At which strain along [001] under uniaxial stress does the volume per atom of Sb4Te5S (Pm) come to 30.52 Å³, within 0.04 Å³? This is determined from PBE+D3(BJ) calculations carried out in VASP 6.6.1. The available runs are restricted to -3, -1.5, 0, +1.5 and +3 %, and no intermediate settings can be computed.

The initial run is made at 0 % and yields 30.31 Å³.

The current value is too low. It is known that stretching a crystal usually gives it more volume. The search therefore moves to +1.5 %, which yields 30.54 Å³. At +1.5 %, the value of 30.54 Å³ falls within the tolerance, which concludes the search after two runs.